The candidates are 10 crystals that contain titanium, and the target is a band gap of 0.4 eV, within 0.1 eV. Calculations with LDA in Quantum ESPRESSO treat them one at a time. Earlier calculations provide the formation energy of all candidates, as summarized below.

| candidate | structure | formation energy (eV/atom) |
|---|---|---|
| HfTi2 | C2/m | 0.03 |
| ZrTiC2 | P6_3mc | -0.29 |
| BaSrTi2O6 | Fm-3m | -3.54 |
| Sr3HfTi2O9 | P-3m1 | -3.62 |
| Ti3Co3Si2Ge | P-6 | -0.85 |
| TiSnPb2O6 | P4mm | -2.18 |
| TiWO4 | Cmmm | -2.84 |
| Zr2HfTiO8 | I-4 | -3.76 |
| Ti2N | P-31m | -1.60 |
| TiAl3 | I4/mmm | -0.43 |

For crystals that contain titanium, earlier results link a higher formation energy with a smaller band gap in most cases, which indicates where to look next. First, BaSrTi2O6 is calculated, giving a band gap of 1.8 eV. This is too high, so a crystal with a higher formation energy is next: TiSnPb2O6, with -2.18 eV/atom. It gives 2.4 eV. TiSnPb2O6 does not follow the rule of thumb, since its result lies further from the target. Factors besides the formation energy play a part, and the search continues. Since the result exceeds the target, the next choice is HfTi2, whose formation energy of 0.03 eV/atom is higher. It yields 0.0 eV. A linear estimate from the last two results places the target near a formation energy of -0.34 eV/atom. The closest remaining candidate is ZrTiC2 (-0.29 eV/atom), which yields 0.4 eV. This is the crystal sought, and the search ends.